**SnPbSeS (Pm): finding the right biaxial strain in the (001) plane for a target minimum direct gap**

Here's the question. At what biaxial strain in the (001) plane does the minimum direct gap of SnPbSeS (Pm) reach 1.46 eV, within 0.02 eV? We answer it with GLLB-SC calculations in GPAW. The structures weren't relaxed with the same method. That was done beforehand with rev-vdW-DF2. We can't pick any setting we like. We can run at -3, -2, -1 and 0 %, and only there.

At 0 %, the result is 1.52 eV. That's our starting point. The first run used the extreme setting. Its value came out too high. That leaves one direction. We try −1 % and get 1.47 eV. That is within the tolerance. We stop here.